A crystal among crystals of space group P-3m1 with the target formation energy

The question was which of these 16 crystals of space group P-3m1 reaches a formation energy of −0.50 eV/atom, give or take 0.09 eV/atom. I worked through them one by one with PBE in VASP 6.6.1. Here is the mean nearest-neighbour distance for each candidate, taken from earlier calculations:

| candidate | mean nearest-neighbour distance (Å) |
|---|---|
| Cd4CuAg7 | 2.790 |
| AlSb2P3 | 2.688 |
| RuMoN2 | 2.163 |
| Na2VF6 | 1.995 |
| BaSr2Sn3O9 | 2.226 |
| Nb8C7N | 2.225 |
| YMn2Sb2 | 2.793 |
| HfCu2GeO4 | 1.922 |
| Ta2Pb4O9 | 2.143 |
| CoRu5 | 2.608 |
| V2CrWN4 | 2.074 |
| FeMoP2 | 2.313 |
| ZrHfAl2Si2 | 2.694 |
| LiInTl2Cl6 | 2.707 |
| Fe3Co2Pt | 2.471 |
| Ta2Nb4C3 | 2.196 |

The choice was guided by earlier results on crystals of space group P-3m1: those with a larger mean nearest-neighbour distance mostly also have a higher formation energy. The first candidate was Ta2Pb4O9. Its formation energy is −1.89 eV/atom. As the last result was too low, the search moved to a larger mean nearest-neighbour distance and took CoRu5 (2.608 Å), giving 0.05 eV/atom. A straight line through the last two results puts the target at a mean nearest-neighbour distance of about 2.476 Å. Of the crystals left, Fe3Co2Pt comes nearest (2.471 Å), and it gave −0.05 eV/atom. The result exceeded the target, and a candidate with a smaller mean nearest-neighbour distance was chosen, FeMoP2 at 2.313 Å. This gave −0.54 eV/atom. So this one fits, and I did not need to look further.